I searched for the biaxial strain in its plane that gives WMoS4 (single layer) a minimum direct gap of 1.93 eV, accepting a deviation of 0.01 eV. All runs used r2SCAN with GPAW 26.7.0. It should be said that the calculations are restricted to -1, -0.5, 0, +0.5 and +1 %.

At 0 %, the calculation gives 1.81 eV. That is too low, and a single run does not show which way to go, so the next run was at -1 %. It gave 1.93 eV. This agrees with 1.93 eV within the tolerance, so no further runs are needed.